**Finding the pressure that gives TiCoSb (half-Heusler) a target minimum optical phonon frequency**

Calculations with r2SCAN, done in the unnamed code, are used to find the pressure at which the minimum optical phonon frequency of TiCoSb (half-Heusler) comes to 242.0 cm⁻¹, within a tolerance of 0.7 cm⁻¹. For reference, the available settings are 0, 2, 4 and 6 GPa, and no others.

At 0 GPa, the first calculation yields 237.0 cm⁻¹. Since the first run already used the outermost setting and fell short, only one side of the range is left to try. With 2 GPa, the value comes out at 242.1 cm⁻¹. The value is now close enough to 242.0 cm⁻¹, and the search ends after two runs.